Here 11 crystals of space group C2 are screened for a longitudinal speed of sound of 4.24 km/s, within 0.20 km/s. The longitudinal speed of sound of each candidate is computed separately with PBE in GPAW.

The following table lists the mean atomic mass, which is known for every candidate.

| candidate | mean atomic mass (u) |
|---|---|
| Si2Se3S | 54.19 |
| Si2CO6 | 18.24 |
| Ge2SnO6 | 40.00 |
| TaNb3P4 | 72.95 |
| Ge2Se3S | 69.04 |
| TeSe5 | 87.08 |
| Si2SeS3 | 38.55 |
| Ta3NbP4 | 94.96 |
| Si2TeS3 | 46.66 |
| Si2Te3S | 78.50 |
| In2CdTe2Se2 | 107.88 |

Within crystals of space group C2, earlier results show a trend. Those whose mean atomic mass is higher mostly have a longitudinal speed of sound that is lower. This trend guides which candidate is taken next.

Beginning with In2CdTe2Se2, the calculated longitudinal speed of sound is 2.77 km/s.

Since the result is too low, TeSe5 is chosen next for its lower mean atomic mass of 87.08 u. It yields 2.18 km/s.

With TeSe5, the search moved away from the target despite the rule of thumb. The mean atomic mass is only part of the picture. Being below the target, this calls for a candidate with a lower mean atomic mass. Si2Se3S, at 54.19 u, gives 3.48 km/s.

Line through the last two results: mean atomic mass ≈ 34.96 u. Nearest candidate left is Si2SeS3 at 38.55 u. It gives 4.20 km/s.

The target was 4.24 km/s, and this result lies within the tolerance. This crystal is therefore the one that was sought.